Calculations with optB88-vdW in CP2K 2026.2 were used to find the strain along [11-20] under uniaxial stress giving TiSiC2 (P3m1) a band gap of 0.81 eV, within 0.01 eV. The crystal structures had been relaxed with PBEsol beforehand. Runs were possible only at the following settings: -2.4, -1.6, -0.8 and 0 %.

The run at 0 % came first and gave 0.87 eV.

With the first run already at the end of the available settings and its result too high, only one side was left to search. The run at -1.6 % followed and gave 0.78 eV.

The last two runs, joined by a straight line, met the target near -1.07 %. The next run used -0.8 %, as near as was available, and gave 0.83 eV.

Neither -1.6 % nor -0.8 %, adjacent among the available settings, gave a result within the tolerance, although 0.81 eV lay between their results. Interpolating linearly between the two suggested about -1.12 %. The better result came from -0.8 %, with 0.83 eV.